# Screening crystals that contain nickel for a target value of the maximum atomic spin moment

Among 10 crystals that contain nickel, one is sought whose maximum atomic spin moment equals 0.761 μB within 0.080 μB. The candidates are calculated one after the other with PBEsol in FLEUR MaX-R8.1.

For each candidate, the density of states near the Fermi level has already been calculated. The values are as follows.

| candidate | DOS within 0.2 eV of the Fermi level (states/eV per atom) |
|---|---|
| Ni3Pt (Pmmm) | 1.58 |
| CoNiCuPt (Pmmm) | 1.39 |
| Mn2FeNi (P4/mmm) | 1.00 |
| HfFeCoNi (P4mm) | 0.95 |
| GaCo4Ni3 (P4/mmm) | 1.21 |
| NiPd3 (C2/c) | 1.62 |
| MnFeCo3Ni3 (P4mm) | 1.22 |
| MnFe2Ni5 (C222) | 0.95 |
| MnNi3Pt2 (P4/mmm) | 1.35 |
| Ni3Pd (Pmmn) | 1.92 |

The choice is guided by earlier results for crystals that contain nickel: where the density of states near the Fermi level is higher, the maximum atomic spin moment mostly takes a smaller value. The first candidate is MnNi3Pt2, whose maximum atomic spin moment comes out as 3.207 μB. Since the value is too high, a candidate with a higher density of states near the Fermi level is chosen, namely Ni3Pd (1.92 states/eV per atom). The calculation gives 0.729 μB. This crystal is therefore the one sought, and the search ends.